For HfO2 (rutile), we search for the thickness of a film with (001) faces that gives a minimum direct gap of 4.8 eV, with a tolerance of 0.1 eV. The calculations use HSE06@PBE in GPAW 26.7.0. Before running these calculations, we relaxed all structures with PBE. The settings we are able to run are 4.9, 8.1, 11.3 and 14.6 Å, and no others.

At 14.6 Å, our first calculation gives 5.2 eV. The first run used the setting at one end of the range, and its result was already too high. That leaves only the settings on one side, so the next run uses 8.1 Å, which gives 4.8 eV. The result lies within the tolerance, which completes the search.